Which of 11 crystals that contain tin has a mean nearest-neighbour distance of 2.472 Å, within 0.040 Å? To answer this, the mean nearest-neighbour distance of one candidate after another is calculated with PBE in VASP. Each candidate's mean atomic mass, which is already available, is given in the table below.

| candidate | mean atomic mass (u) |
|---|---|
| SrCu2SnSe4 (Ama2) | 81.2 |
| Rb4SnS4 (P-43m) | 65.4 |
| GeSnN2 (P2_1/c) | 54.8 |
| HfSnO4 (Cmmm) | 60.2 |
| SiGe2SnO8 (Cmm2) | 35.0 |
| Mg3Pt3SnSb (Pmm2) | 112.3 |
| Al2Sn (antifluorite) | 57.6 |
| CuAu2Pt3Sn6 (P-3m1) | 146.2 |
| ZnIn2SnO6 (R-3) | 51.0 |
| MnCu2SnO4 (I-42m) | 45.6 |
| PtSi2SnC2 (Imm2) | 65.7 |

The search is guided by a trend seen in earlier results for crystals that contain tin, where a higher mean atomic mass mostly comes with a larger mean nearest-neighbour distance.

The first calculation, for PtSi2SnC2, yields a mean nearest-neighbour distance of 2.009 Å. To raise the value toward the target, we move to a higher mean atomic mass with Mg3Pt3SnSb, whose mean atomic mass is 112.3 u. Its result is 2.749 Å. Since the last result is too high, SrCu2SnSe4 is chosen next for its lower mean atomic mass of 81.2 u. The calculation gives 2.574 Å. After three runs, the search ends without a match. The results so far, taken together with the rule that guided the search, indicate that the wanted crystal should have a mean atomic mass between 65.7 u and 81.2 u. None of the untried candidates falls in that range, however. The closest result was that of SrCu2SnSe4, at 2.574 Å.